Search over pressure for a target lattice parameter b in LaZrNO2 (Pmma)

Goal: a lattice parameter b of 3.97 Å (within 0.01 Å) for LaZrNO2 (Pmma), reached by changing the pressure. Calculations were done with r2SCAN in VASP. Runs were only possible at 0, 2.5, 5 and 10 GPa.

The first run, at 0 GPa, gave 3.99 Å. Because pressure usually shortens the lattice parameters and the last result was too high, the next setting followed directly: 5 GPa. Its run gave 3.95 Å. A straight line through the last two runs reached the target at about 2.5 GPa. The nearest available setting was 2.5 GPa, which gave 3.97 Å. The value was within the tolerance, so we stopped after three runs.

The following table lists the runs in the order in which they were done.

| pressure (GPa) | b (Å) |
|---|---|
| 0 | 3.99 |
| 5 | 3.95 |
| 2.5 | 3.97 |